## Finding the pressure at which LiNbO3 (R-3) reaches a target maximum zone-centre phonon frequency without LO shift

The question addressed here is the pressure needed for the maximum zone-centre phonon frequency without LO shift of LiNbO3 (R-3) to reach 798.4 cm⁻¹ within 1.0 cm⁻¹. It is answered by PBEsol calculations run in VASP 6.6.1. Calculations are available only at 0, 4, 8 and 12 GPa.

The search starts at 0 GPa, where the result is 774.2 cm⁻¹. A value that is too low at the extreme setting of the range leaves only one direction open. The search continued with 4 GPa and obtained 783.2 cm⁻¹.

A straight line through the previous two results crosses the target at about 10.8 GPa. Taking the nearest available setting, 12 GPa, yields 798.8 cm⁻¹. This lies within the tolerance, and the search ends after three runs.